The question is at which strain along [001] under uniaxial stress the volume per atom of Ni5Pd3Si8 (Cm) reaches 13.272 Å³, within 0.007 Å³. I answered it with PBE calculations in VASP. I can only run it at -1.5, 0, +1.5 and +3 %.

The first run, at +1.5 %, gives 13.397 Å³.

Right now the value is too high. Since stretching a crystal usually gives it more volume, I moved to 0 %. The value there is 13.344 Å³.

From the last two runs, a linear estimate gives about -2.0 %. The closest available choice is -1.5 %. The result there is 13.271 Å³.

That result meets the target within the tolerance. No further runs are needed.